# Strain along [100] under uniaxial stress and the uniaxial stress of TiSi (Cmmm)

At which strain along [100] under uniaxial stress does the uniaxial stress of TiSi (Cmmm) reach 1.17 GPa, within 0.20 GPa? This is answered by calculations with PBEsol in VASP 6.6.1. Runs can be carried out at -2, -1, +1 and +2 %, and at no other setting.

At -1 %, the starting point, the result is -1.35 GPa. So far the value is too low. It is known that more stretching needs more tensile stress. The search therefore moves to +2 %, with the result 2.00 GPa. A linear estimate gives about +1.3 %. The next run uses the nearest available setting, +1 %, and yields 1.19 GPa. The run at +1 % gives 1.19 GPa, close enough to 1.17 GPa. The search ends here after three runs.